### Determination of the strain along [010] under uniaxial stress at which MgSnO2 (P2_1/m) attains a target transverse strain

We searched for the strain along [010] under uniaxial stress that brought the transverse strain of MgSnO2 (P2_1/m) to 0.14 %, within 0.03 %, using revPBE+D3(BJ) calculations performed with VASP. The grid of settings comprised -1, -0.5, +0.5 and +1 % only.

The first run, at -1 %, gave 0.24 %.

The value obtained so far was too high. Since a crystal that is stretched in one direction usually shrinks across it, the next run used -0.5 %, which gave 0.12 %.

The result met the target of 0.14 % within the tolerance, so no further runs were made.

An interpolation of the results indicated that exactly 0.14 % would be obtained at roughly -0.583 %.